The task is to locate the biaxial strain in the (001) plane for which the band gap of Mg2ZnO3 (C2/m) equals 2.726 eV, with a tolerance of 0.010 eV. All runs use PBEsol in SIESTA. The calculations start from structures previously relaxed with PBE. Because the runs were restricted to -1.5, -0.75, 0, +0.75 and +1.5 %, intermediate settings are not considered here.

At +0.75 %, the initial calculation yields 2.598 eV. With the result below the target and no direction yet known, a second run at 0 % is needed. It gives 2.665 eV. From a straight line through the latest two points, the target is expected at about −0.68 %. The next run therefore uses −0.75 %, the closest available setting, and yields 2.729 eV. In total three runs were needed, as this result falls within the tolerance.